Locating a crystal with a chosen maximum zone-centre phonon frequency without LO shift among crystals that contain yttrium

Using PBE in the unnamed plane-wave code, we went through 9 crystals that contain yttrium one candidate at a time, looking for one with a maximum zone-centre phonon frequency without LO shift of 286.82 cm⁻¹, within 20.00 cm⁻¹. For reference, the table below lists the bulk modulus of each candidate, taken from earlier calculations.

```
candidate  structure  bulk modulus (GPa)
YIn3N4          Cmmm              155.80
YSc2N3         P-3m1              180.61
YZn        CsCl type               60.26
Y2Sc6CN        Fm-3m               74.79
YSc2InN4         R3m              176.56
YScSi2O7          C2              143.47
Y4Bi3Sb        Pm-3m               55.71
Y2ScInN4        R-3m              166.55
LiY6In         P-6m2               39.28
```

For crystals that contain yttrium, earlier results indicate that the maximum zone-centre phonon frequency without LO shift is mostly higher where the bulk modulus is higher. We rely on this when choosing candidates.

1. The search starts with YScSi2O7, which gives 1026.45 cm⁻¹.
2. The result exceeds the target, which points to a lower bulk modulus. We therefore take LiY6In (39.28 GPa) and obtain 293.43 cm⁻¹.

The result falls within the tolerance, so this is the crystal the search was after.